**Which of the crystals of space group P1 has the wanted band gap?**

The search covers 11 crystals of space group P1, looking for a band gap of 0.672 eV within 0.100 eV. I calculated the band gap for one candidate at a time, with PBEsol in CP2K. Before these calculations, the structures were relaxed with r2SCAN, which is a different method from the one used for the values here.

The mean atomic mass of every candidate was known beforehand. Here it is:

| candidate | mean atomic mass (u) |
|---|---|
| TaNb5O15 | 42.16 |
| Rb2Au2ICl5 | 86.90 |
| Rb8SiGeO8 | 50.69 |
| CdHg5S6 | 108.98 |
| ZrSi3Ge2O12 | 28.48 |
| Zn4TeSe2S | 72.39 |
| CdHg5Te6 | 156.75 |
| NiPd5Sn8 | 110.03 |
| ZnCu2SnSe3S | 72.52 |
| Rb2Au2I3Cl3 | 105.19 |
| CdHg5Se6 | 132.43 |

The choice is guided by earlier results for crystals of space group P1: in those, a higher mean atomic mass mostly came with a smaller band gap. The search begins with NiPd5Sn8. Its band gap is 0.000 eV. The result is below the target. I therefore moved to a crystal with a lower mean atomic mass, namely Rb2Au2ICl5 (86.90 u), which gives 0.551 eV. A straight line through the last two results puts the target at a mean atomic mass of about 81.82 u. Of the crystals left, ZnCu2SnSe3S comes nearest (72.52 u), and it gives 0.000 eV. The result for ZnCu2SnSe3S moved away from the target, against the rule of thumb, so the mean atomic mass is not all that counts. The search goes on. Since the value falls short, the next candidate is Rb8SiGeO8, whose mean atomic mass of 50.69 u is lower. The result is 2.388 eV. A linear estimate from the last two runs gives a mean atomic mass of roughly 66.38 u. The nearest crystal still available is Zn4TeSe2S (72.39 u), with a result of 0.639 eV. This crystal is the answer, since its result is within the tolerance of the target.